Among 10 crystals of space group P6/mmm, one is wanted with a volume per atom of 14.90 Å³, give or take 0.40 Å³. The volume per atom comes from PBE calculations in VASP, run for one candidate at a time. Below is the mean atomic mass of each candidate, known beforehand.

```
candidate   mean atomic mass (u)
LiAl6Ni6                   40.08
LuCo6Ge6                   74.18
Dy7Co3B8                   77.82
CrB2                       24.54
MgNi6Ge6                   62.48
KAu5                      170.66
SmDyMn8C2                  64.70
MgMn6Ge6                   60.75
BaIn9Ni2                  107.34
CaZrNi6Si4                 49.65
```

For crystals of space group P6/mmm, earlier results point to a simple pattern: the mean atomic mass and the volume per atom tend to rise together. A higher mean atomic mass mostly means a larger volume per atom, and the choice follows from that.

The search starts with CaZrNi6Si4, which gives 13.65 Å³.

That is below the target. Next comes MgMn6Ge6, with a higher mean atomic mass of 60.75 u, and it gives 14.31 Å³.

A straight line through the last two results puts the target at a mean atomic mass of about 70.67 u. Of the candidates left, LuCo6Ge6 comes nearest, at 74.18 u, and gives 13.43 Å³.

With LuCo6Ge6, the result went the wrong way. The mean atomic mass alone does not decide the outcome, and the search carries on. To bring the value up, a crystal with a higher mean atomic mass is needed. Dy7Co3B8, with a mean atomic mass of 77.82 u, gives 14.63 Å³.

So this is the crystal in question, and the search stops after four runs.